There are 10 candidates, all crystals that contain vanadium. The goal is a density of states near the Fermi level of 0.8 states/eV per atom, with a tolerance of 0.1 states/eV per atom. Calculations use PBEsol in SIESTA, one crystal at a time.

Known values of the mean nearest-neighbour distance, from earlier calculations, are as follows:

| candidate | mean nearest-neighbour distance (Å) |
|---|---|
| ZrV2W3 (Cmmm) | 2.6185 |
| TiVSi (P4/nmm) | 2.4631 |
| KSc3VP4 (P-43m) | 2.4860 |
| V2NiSi6 (Immm) | 2.3874 |
| VRe (CsCl type) | 2.6096 |
| VWO5 (I4mm) | 1.8132 |
| Ta2V3CN4 (Cm) | 2.0836 |
| TaVF (Cm) | 2.1428 |
| TiVC2 (P4/mmm) | 2.0988 |
| V2S5 (I4/mmm) | 2.1827 |

Among crystals that contain vanadium, a larger mean nearest-neighbour distance mostly goes with a higher density of states near the Fermi level. Earlier results show this. The choice of candidate follows it.

Candidate one is VWO5. Result: 0.3 states/eV per atom. The value lies below the target. A candidate with a larger mean nearest-neighbour distance is needed. V2NiSi6, at 2.3874 Å, gives 0.5 states/eV per atom. This undershoots. The search turns to ZrV2W3, whose mean nearest-neighbour distance is larger at 2.6185 Å. The result is 1.0 states/eV per atom. A straight line through the last two results points to a mean nearest-neighbour distance of roughly 2.5261 Å. Among those left, KSc3VP4 is nearest with 2.4860 Å. Its result is 1.1 states/eV per atom. KSc3VP4 breaks the rule of thumb. Its result lies further from the target. So the mean nearest-neighbour distance is not all that counts. To bring the value down, the next candidate needed a smaller mean nearest-neighbour distance, so I took TiVSi (2.4631 Å), which gave 0.8 states/eV per atom. This crystal meets the target of 0.8 states/eV per atom. The search stops.